This page records a search for the biaxial strain in its plane that gives Pt3Te2Se2S2 (single layer) a band gap of 0.79 eV, within 0.02 eV. All runs were made with r2SCAN in VASP. Runs can be performed at the following settings only: -1, 0, +1 and +2 %.

The first run is made at +1 %, and 1.05 eV is obtained.

This is too high, and with one run it is not yet known which way to go. A second run is made at −1 %, giving 0.79 eV.

The result lies close enough to the target, and no further runs are needed. In total, two runs were made.